## Adjustment of biaxial strain in the (110) plane to set the band gap of Sr2ZrTiO6 (I4/m)

Target: band gap of Sr2ZrTiO6 (I4/m) equal to 2.67 eV ± 0.01 eV, varying the biaxial strain in the (110) plane. Method: PBE, run in VASP 6.6.1. Calculations are available only at the following settings: -3, -1.5, 0, +1.5 and +3 %.

The search begins at +1.5 %, where the value obtained is 2.53 eV. This is too low. A single run does not show the direction of change, so a second run is made at +3 %, giving 2.45 eV. A straight line through the two most recent runs puts the target at roughly −1.1 %. The next run uses −1.5 %, the closest possible setting, and yields 2.64 eV. The previous step did not go far enough, so the setting is moved on in the same direction, to −3 %. This gives 2.67 eV. The deviation from 2.67 eV is within the tolerance. The search is complete after four runs.